### Searching crystals that contain sulfur for a given band gap

Among 14 crystals that contain sulfur, one is sought whose band gap is 5.09 eV, within 0.20 eV. Each candidate is calculated in turn, using TASK in GPAW. These calculations start from structures relaxed with PBEsol.

The table below lists the mean atomic mass of each candidate. These values are already known.

| candidate | mean atomic mass (u) |
|---|---|
| RbLaS2 (R-3m) | 72.1 |
| LiHS (Pmc2_1) | 13.3 |
| Zn2SeS (F-43m) | 60.4 |
| Pb6Te2SeS3 (P3m1) | 139.5 |
| FeSeS (P2/m) | 55.6 |
| ZrS2 (P4_2/nmc) | 51.8 |
| CdS (rock salt) | 72.2 |
| CdS (wurtzite) | 72.2 |
| Mg2SO (P4/mmm) | 24.2 |
| MnS (Cmc2_1) | 43.5 |
| In4Te3S (Pm) | 109.3 |
| AlInS2 (Pmn2_1) | 51.5 |
| GaCuS2 (I-42d) | 49.3 |
| Be2CdHgS4 (P3m1) | 57.4 |

For crystals that contain sulfur, a higher mean atomic mass mostly goes with a smaller band gap. The search uses this as a guide. The first candidate is CdS (rock salt). Its band gap comes out as 1.28 eV. This is too low. So the next candidate should have a lower mean atomic mass. It is LiHS, with a mean atomic mass of 13.3 u. It gives 4.95 eV. This is the crystal that was looked for. The search ends here.